Here is our question. At which biaxial strain in the (100) plane does the mean nearest-neighbour distance of Si3GeO8 (C2/m) reach 1.782 Å, within 0.001 Å? We answer it with PBE calculations in VASP. Only the following settings can be chosen for a run: -0.5, 0, +0.5 and +1 %.

First we try 0 %. We obtain 1.788 Å.

The current value is too high. Here the physics helps, since stretching a crystal usually moves its atoms apart. The next setting is therefore -0.5 %. It gives 1.783 Å.

This result is within the tolerance. No more runs are needed.